Using MACE-MPA-0 in MACE, we calculate the Debye temperature of 12 crystals of four elements one after another until one reaches 177.3 K within 20.0 K. For each candidate, the mean nearest-neighbour distance is known from earlier calculations and appears in the table below.

| candidate | mean nearest-neighbour distance (Å) |
|---|---|
| AlGa2SbAs2 (P3m1) | 2.5177 |
| Sr2NbSnO6 (P4/m) | 2.1757 |
| HfIn2GeO7 (Cm) | 1.9062 |
| BiSb2As5Te6 (Pm) | 2.8544 |
| LaGdSeO2 (P3m1) | 2.4892 |
| BaSrBi5Sb (P4/mmm) | 3.5719 |
| HfTiCN (P4mm) | 2.1834 |
| BaSrAl7Ga (Cm) | 2.8148 |
| HfTi2NbO8 (Imm2) | 1.9616 |
| Ca2AlRuO6 (Fm-3m) | 2.0521 |
| GaIn2BiSb2 (Imm2) | 2.7963 |
| Y2TaSbO8 (Cm) | 2.0238 |

We rely on earlier results for crystals of four elements, in which a larger mean nearest-neighbour distance mostly accompanies a lower Debye temperature, to select among the candidates. The search begins with Sr2NbSnO6, which yields 479.6 K. The value exceeds the target, and we choose BiSb2As5Te6, whose mean nearest-neighbour distance is larger at 2.8544 Å. It gives 167.2 K. This crystal meets the requirement, and no further candidates need checking.